Finding the thickness of a film with (010) faces at which Al2BAs3 (Imm2) has a given band gap

The task is to find the thickness of a film with (010) faces at which Al2BAs3 (Imm2) has a band gap of 1.007 eV. A deviation of 0.002 eV is allowed. Each run is a calculation with LAK, done in VASP. The atomic positions and cells had already been relaxed with HSE06. The runs can be done at 5.7, 11.4, 17.1 and 22.8 Å. No other settings are possible.

The first run is at 22.8 Å. It gives 1.059 eV. The first run used a setting at one end of the range, and its value is too high. Only settings on one side remain. The next run uses 11.4 Å. It gives 1.008 eV. The target of 1.007 eV is reached within the tolerance. The search ends after two runs.